At which thickness of a film with (100) faces does the electron affinity of AlCuO2 (Pna2_1) come to 4.175 eV, within 0.010 eV? This is answered by PBEsol+U calculations carried out in SIESTA. The crystal structures were relaxed with PBEsol before these calculations. Results can be obtained at 5.2, 7.8, 10.4 and 13 Å and at no intermediate or additional settings.

The first run, at 13 Å, gives 4.202 eV. The opening run at the outermost setting gave too high a value. The search was accordingly continued on the only side left, with 7.8 Å, for which 4.103 eV was obtained. As the target is bracketed by 7.8 Å and 13 Å, the intermediate setting 10.4 Å is taken. It gives 4.175 eV. Since the target is reached within the tolerance, the search is complete.